To find out at which biaxial strain in the (111) plane the volume per atom of CdS (zinc blende) equals 25.74 Å³ within 0.05 Å³, a series of PBE runs was made in GPAW. The available runs cover -2.25, -1.5, -0.75 and 0 %, and nothing in between or beyond.

A first calculation at −1.5 % comes out at 25.43 Å³.

The value so far is too low. Since stretching a crystal usually gives it more volume, the next setting to try is −0.75 %, which gives 25.65 Å³.

Still short of the target, though moving the right way. Going on to 0 % gives 25.88 Å³.

The search ends without a match. The target of 25.74 Å³ falls between the results for −0.75 % and 0 %, two neighbouring settings, and neither comes close enough. The nearest is −0.75 % at 25.65 Å³, and a linear estimate puts the target at about −0.46 %.

The table below lists every run from the text above, from first to last.

| strain (%) | volume per atom (Å³) |
|---|---|
| −1.5 | 25.43 |
| −0.75 | 25.65 |
| 0 | 25.88 |